The 14 candidates are crystals that contain sulfur, and the aim is a density of 5.8 g/cm³ within 0.2 g/cm³. Calculations use r2SCAN in VASP, one candidate per run.

Each candidate's mean atomic mass is known from the start. The values are as follows.

| candidate | structure | mean atomic mass (u) |
|---|---|---|
| Na2S | antifluorite | 26 |
| HfS2 | CdI2 type | 81 |
| GeS | Pnma | 52 |
| ZnS2 | fluorite | 43 |
| Na3SBr | Pm-3m | 36 |
| ZnS | R3m | 49 |
| MgS | P6_3/mmc | 28 |
| CdS | zinc blende | 72 |
| WS2 | Pn-3m | 83 |
| PbS | NiAs type | 120 |
| CsVS3 | cubic perovskite | 56 |
| BiS2N | R-3m | 72 |
| HgS2 | rutile | 88 |
| SiS2 | P2_1/c | 31 |

Previous results for crystals that contain sulfur indicate that a higher mean atomic mass mostly comes with a higher density. Candidates were chosen with this in mind.

For MgS, taken first, the density is 2.2 g/cm³. Since the last value falls short of the target, a candidate with a higher mean atomic mass is chosen. HfS2 (81 u) gives 5.7 g/cm³. With this, a crystal matching the target of 5.8 g/cm³ is identified. The search ends here.